The question here is what biaxial strain in the (0001) plane brings the density of GaInAsP (R3m) to 5.029 g/cm³, to within 0.010 g/cm³. Calculations with GFN1-xTB in tblite 0.8.0 answer it. For this check, the available settings are -1.5, -0.75, 0, +0.75 and +1.5 %, so the answer has to come from one of those.

First run at 0 %: 4.936 g/cm³. Stretching a crystal usually lowers its density. Given that the value is too low, -0.75 % is the sensible next setting, and it gives 4.985 g/cm³. Drawing a straight line through the last two results puts the target near -1.42 %. I ran the nearest setting, -1.5 %, and got 5.034 g/cm³. That is within the tolerance, so the search stops here.